### Biaxial strain in the (001) plane as a control parameter for the mean nearest-neighbour distance of SiGe3 (P-4m2)

This section determines which biaxial strain in the (001) plane brings the mean nearest-neighbour distance of SiGe3 (P-4m2) to 2.4600 Å within 0.0030 Å, using vdW-DF-cx in VASP. Calculations are available only at -3, -1.5, 0, +1.5 and +3 %.

The search starts at -1.5 %, where the result is 2.4235 Å.

It is known that stretching a crystal usually moves its atoms apart. Given a result that is too low, the search continued with 0 %, which gave 2.4383 Å.

A straight line through the last two runs reaches the target at about +2.2 %. The nearest available setting is +1.5 %, which gives 2.4535 Å.

The result approached the target but did not reach it. A further step to +3 % gives 2.4689 Å.

Between +1.5 % and +3 % no further setting is available, and neither of their results lies within the tolerance of the target value. The target, 2.4600 Å, would be reached at about +2.1 % on a straight line between them. The closest result is that of +1.5 %, 2.4535 Å.